**ZrHfO4 (Pmmn): setting the band gap by biaxial strain in the (001) plane**

At which biaxial strain in the (001) plane does the band gap of ZrHfO4 (Pmmn) reach 6.87 eV, within 0.03 eV? Calculations with GLLB-SC in GPAW 26.7.0 answer this. Relaxation of the structures had been done with PBEsol ahead of these runs. Runs are possible only at -2, -1, 0, +1 and +2 %.

Starting at 0 % yields 7.37 eV.

Since the value is too high and a single run cannot tell the direction, +2 % is tried next, giving 6.86 eV.

This falls within the tolerance, so the search for 6.87 eV ends with two runs.